For GaBAs2 (P-4m2) we search for the biaxial strain in the (001) plane that gives an elastic constant C12 of 34.9 GPa within 0.5 GPa. Each run is a PBEsol calculation in Quantum ESPRESSO. Only -2.4, -1.2, 0, +1.2 and +2.4 % are available as settings for a run.

A first calculation at 0 % yields 29.4 GPa. We are below the target and do not yet know which way to move. So the next run is at +1.2 %, which gives 26.8 GPa. Drawing a straight line through the last two points puts the target near −2.5 %. So we go to −2.4 %, which gives 34.8 GPa. This is within the tolerance, and the search is complete after three runs.